We are looking among 12 crystals that contain magnesium for one with a band gap of 3.47 eV, give or take 0.10 eV. Candidates are calculated one by one with SCAN in GPAW. For each candidate, the mean nearest-neighbour distance from earlier calculations is listed below.

<table>
<tr><th>candidate</th><th>structure</th><th>mean nearest-neighbour distance (Å)</th></tr>
<tr><td>Mg2SeS</td><td>P-4m2</td><td>2.489</td></tr>
<tr><td>Mg5Zn3TeSeS6</td><td>Cm</td><td>2.405</td></tr>
<tr><td>Mg2Si</td><td>antifluorite</td><td>2.740</td></tr>
<tr><td>MgS</td><td>rock salt</td><td>2.599</td></tr>
<tr><td>MgZnO2</td><td>P4/mmm</td><td>2.115</td></tr>
<tr><td>Mg2Cu2SnSb</td><td>P-4m2</td><td>2.657</td></tr>
<tr><td>MgO</td><td>wurtzite</td><td>1.968</td></tr>
<tr><td>MgAl</td><td>R-3m</td><td>2.960</td></tr>
<tr><td>MgTe</td><td>zinc blende</td><td>2.795</td></tr>
<tr><td>MgSe</td><td>rock salt</td><td>2.734</td></tr>
<tr><td>MgZrInIr</td><td>F-43m</td><td>2.836</td></tr>
<tr><td>BaMg2As2</td><td>P-3m1</td><td>2.830</td></tr>
</table>

Within crystals that contain magnesium, the band gap is mostly smaller when the mean nearest-neighbour distance is larger, based on earlier results. We lean on that here.

First up is MgTe, with a band gap of 3.06 eV. Below target, so on to MgSe, where the mean nearest-neighbour distance is smaller (2.734 Å). It gives 2.47 eV. Against the rule of thumb, MgSe ends up further from the target. Mean nearest-neighbour distance is only part of the picture, so the search goes on. Since the value is too low, we try MgS, which has a smaller mean nearest-neighbour distance of 2.599 Å. Result: 3.49 eV. So this is the one, and the search ends here.